The aim is to find the biaxial strain in the (010) plane that brings the density of W3MoSi8 (C2/m) to 8.430 g/cm³, within 0.040 g/cm³. Each run is a PET-OMat-S calculation in UPET. For reference, the available settings are -3, -1.5, 0, +1.5 and +3 %, and no others.

A first run is made at 0 %. The result is 8.840 g/cm³. So far the result is too high, and stretching a crystal usually lowers its density. The search therefore continues with +1.5 %, and the value becomes 8.631 g/cm³. The last two points define a straight line that meets the target at about +2.9 %. At +3 %, the closest available setting, the value is 8.429 g/cm³. This falls within the tolerance, so the search is complete.